Among crystals that contain gallium: finding a crystal with a given band gap

Among 12 crystals that contain gallium, we looked for one with a band gap of 3.44 eV, within 0.20 eV. The band gap was calculated with r2SCAN in GPAW, candidate by candidate. The geometries came from an earlier relaxation with LDA.

Each candidate came with a known mean atomic mass, shown below.

```
candidate,structure,mean atomic mass (u)
GaAlSb2,P3m1,85.1
Al2GaInO6,P-3m1,33.5
Ga3AlAs4,Cm,67.0
Ga3AsPN,P3m1,54.8
GaIn2As3,I-4m2,87.4
GaSi,NiAs type,48.9
GaIn5P6,Pm,69.1
AlGaO3,R3c,28.9
NaGaF4,R-3m,28.1
Al2Ga3P5,Cm,41.8
GaCuO2,P6_3/mmc,41.3
GaP,wurtzite,50.3
```

Earlier results for crystals that contain gallium showed a pattern. Those with a higher mean atomic mass mostly had a smaller band gap. This guided the choice. The first candidate was Ga3AlAs4. Its band gap came out as 1.26 eV. Too low. The next candidate needed a lower mean atomic mass. Al2Ga3P5 had 41.8 u and gave 1.88 eV. The result was below the target. We chose NaGaF4, whose mean atomic mass was lower at 28.1 u. It gave 5.37 eV. Fitting a straight line to the last two results gave a mean atomic mass of about 35.7 u. The next run was on Al2GaInO6, with 33.5 u. The value was 3.57 eV. This was the crystal we were looking for. The search stopped.